I want the strain along [100] under uniaxial stress at which Ba2SrTi3O9 (Cmmm) has a transverse strain of 0.179 %, to within 0.040 %. The runs are r2SCAN calculations in VASP. My calculations are restricted to -1.6, -0.8, +0.8 and +1.6 %, so the answer has to come from those runs.

At -1.6 % the first run gives 0.376 %. A crystal that is stretched in one direction usually shrinks across it. With the current value too high, that points me to -0.8 %, and the run there gives 0.184 %. That is inside the tolerance, and I need no further runs.